Target: a minimum direct gap of 1.762 eV ± 0.200 eV, sought among 11 crystals of three elements. Each candidate is a separate SCAN calculation in GPAW 26.7.0. The crystal structures had been relaxed beforehand with PBE, not with the method used for these calculations. For reference, the mean atomic mass of every candidate is given below.

```
candidate                  mean atomic mass (u)
Al2GaP3 (P3m1)                               36
AlIn3N4 (C2/m)                               53
SiGeO4 (P6_3mc)                              27
ScGaN2 (C2/m)                                36
BaTiO3 (cubic perovskite)                    47
Al2SbAs (P-4m2)                              63
AlInP2 (R3m)                                 51
HfSi2O6 (C2)                                 37
GeC2O6 (C2)                                  21
NaNbSe2 (P6_3/mmc)                           68
MgGeN2 (P3m1)                                31
```

Earlier work on crystals of three elements suggests that their mean atomic masses and minimum direct gaps mostly move in opposite directions, a higher mean atomic mass going with a smaller minimum direct gap. That guided the selection here. First candidate: AlIn3N4, 1.054 eV. To bring the value up, a candidate with a lower mean atomic mass is needed. BaTiO3, whose mean atomic mass is 47 u, gives 2.278 eV. Taking the last two results as points on a straight line places the target at a mean atomic mass near 50 u. With 51 u, AlInP2 is the nearest remaining candidate. It gives 1.871 eV. That matches 1.762 eV closely enough, so the search stops after three runs.